Search among 16 crystals of space group I-4 for a longitudinal speed of sound of 3.25 km/s, within 0.10 km/s. Each longitudinal speed of sound is calculated separately, with PET-OMat-S in UPET 0.3.1. Each candidate has a known mean nearest-neighbour distance from earlier work. The values are these:

```json
[
  {"candidate": "AlTlAg2S4", "mean nearest-neighbour distance (Å)": 2.39},
  {"candidate": "VGaCu2Se4", "mean nearest-neighbour distance (Å)": 2.44},
  {"candidate": "LiPbBO4", "mean nearest-neighbour distance (Å)": 1.65},
  {"candidate": "LuV2BiO8", "mean nearest-neighbour distance (Å)": 1.86},
  {"candidate": "ScGaCu2Se4", "mean nearest-neighbour distance (Å)": 2.46},
  {"candidate": "ZnCu2SiSe4", "mean nearest-neighbour distance (Å)": 2.38},
  {"candidate": "BeAg2SnS4", "mean nearest-neighbour distance (Å)": 2.28},
  {"candidate": "InAg2BSe4", "mean nearest-neighbour distance (Å)": 2.31},
  {"candidate": "SiGeS4", "mean nearest-neighbour distance (Å)": 2.17},
  {"candidate": "LiSnBO4", "mean nearest-neighbour distance (Å)": 1.63},
  {"candidate": "Ga2HgSe4", "mean nearest-neighbour distance (Å)": 2.50},
  {"candidate": "ZnAg2GeTe4", "mean nearest-neighbour distance (Å)": 2.70},
  {"candidate": "VCu4O4", "mean nearest-neighbour distance (Å)": 1.91},
  {"candidate": "ZnAg2SiSe4", "mean nearest-neighbour distance (Å)": 2.43},
  {"candidate": "BPO4", "mean nearest-neighbour distance (Å)": 1.49},
  {"candidate": "Ga2HgS4", "mean nearest-neighbour distance (Å)": 2.35}
]
```

For crystals of space group I-4, a larger mean nearest-neighbour distance mostly goes with a lower longitudinal speed of sound. We use this to pick the next candidate. For ScGaCu2Se4, the first candidate, the calculation gives 4.08 km/s. Too high. Next comes a crystal with a larger mean nearest-neighbour distance, ZnAg2GeTe4 (2.70 Å). Result: 3.25 km/s. This meets the target: ZnAg2GeTe4, with 3.25 km/s. It took two runs.